At which biaxial strain in the plane normal to [001] does the pressure of ZrSe2 (CdI2 type) come to -2.4 GPa, within 0.1 GPa? This was answered with PBEsol calculations in the unnamed code. Runs were possible only at -3, -2.5, -2, -1.5, -1, -0.5, +0.5, +1, +1.5, +2, +2.5 and +3 %.

Run 1 was made at -1 % and gave 0.9 GPa.

The last value came out too high. As stretching a crystal lowers the pressure in it, the appropriate side was clear, and +1.5 % produced -1.3 GPa.

Since the last step had not gone far enough, the search continued to +2 %, which gave -1.7 GPa.

A straight line through the last two runs reached the target at about +2.88 %. The nearest available setting, +3 %, gave -2.4 GPa.

The tolerance was met at this point, and the search for -2.4 GPa was complete.

The table below records every run from this study in the order it was carried out.

```
strain (%)	pressure (GPa)
-1	0.9
1.5	-1.3
2	-1.7
3	-2.4
```